## Searching among films with (100) faces that contain selenium for a crystal with a set electron affinity

Goal: one of 11 films with (100) faces that contain selenium with an electron affinity of 4.346 eV, within 0.060 eV. Candidates are calculated singly with HSE06@PBE in GPAW 26.7.0. I took the structures from an earlier relaxation with PBE.

From earlier calculations I already have the band gap for every candidate:

| candidate | crystal structure | film | band gap (eV) |
|---|---|---|---|
| SrAgSeF(100) | P4/nmm | 6.3 Å | 1.432 |
| GaInTeSe(100) | C2 | 4.2 Å | 1.926 |
| Li3PSe2S2(100) | P-42_1m | 15.4 Å | 2.842 |
| MgZn2SeS2(100) | I-4m2 | 6.0 Å | 3.164 |
| ZnCd2Se3(100) | I-4m2 | 4.3 Å | 2.760 |
| Ge4Se5S3(100) | C2 | 10.2 Å | 2.147 |
| KNaSe(100) | Pnma | 8.1 Å | 2.473 |
| GaPSe4(100) | I-4 | 9.0 Å | 2.103 |
| Pd3Pt3Se2S4(100) | – | 9 Å, Se at the surface | 0.861 |
| GaTlTeSe(100) | P4/mbm | 4.2 Å | 1.427 |
| Bi2Se3(100) | Pnma | 11.7 Å | 1.551 |

Earlier results for films with (100) faces that contain selenium show that those with a larger band gap mostly have a smaller value of electron affinity. I use this to choose the next candidate.

I start with Li3PSe2S2(100), which gives 3.722 eV.

That is too low, so I take a crystal with a smaller band gap next: KNaSe(100), whose band gap is 2.473 eV. It gives 1.645 eV.

The rule of thumb fails for KNaSe(100): its result is further from the target. So the band gap does not settle it, and I keep searching. With the result too low, a smaller band gap was called for, and Pd3Pt3Se2S4(100) (0.861 eV) came next, giving 5.179 eV.

Drawing a straight line through the last two points, I expect the target near a band gap of 1.241 eV. I take GaTlTeSe(100), at 1.427 eV the nearest one left, and get 4.313 eV.

This is the crystal I was looking for, so the search ends here.